The biaxial strain in the (0001) plane that gives MgZn5O6 (P3m1) a chosen volume per atom

Runs with PET-OMat-S+D3(BJ) in UPET search for the biaxial strain in the (0001) plane that brings the volume per atom of MgZn5O6 (P3m1) to 12.205 Å³, within 0.020 Å³. At -1, 0, +1 and +2 % a run is possible, and at no other setting.

The first run, at 0 %, gives 12.095 Å³. Because stretching a crystal usually gives it more volume, a value that is too low calls for a move toward +2 %. There the result is 12.320 Å³. Drawing a straight line through the last two results puts the target at about +1.0 %. The run at +1 %, the nearest setting, gives 12.216 Å³. Here the search ends, since the result is within the tolerance.